Which of 9 crystals that contain boron has an effective electron mass of 0.39 mₑ, within 0.01 mₑ? The effective electron mass is calculated for one candidate at a time, with SCAN in GPAW 26.7.0.

Earlier calculations give the band gap of each candidate. The table lists them.

```
candidate	band gap (eV)
GaBP2 (P3m1)	0.6
CuBSe2 (I-42d)	1.7
InBN2 (P3m1)	1.2
GaBN2 (P3m1)	3.6
AlBN2 (P3m1)	4.9
BN (wurtzite)	5.7
GaBAsP (Pmm2)	0.4
BP (wurtzite)	1.3
B2Te5 (I4/m)	0.9
```

For crystals that contain boron, earlier results help. When the band gap is larger, the effective electron mass is mostly larger as well. The choice follows this trend.

Candidate one is CuBSe2. Its calculated effective electron mass is 0.42 mₑ. Above target, so the search turns to a smaller band gap. B2Te5 has 0.9 eV and gives 0.39 mₑ. This is within the tolerance. It is the crystal we were looking for.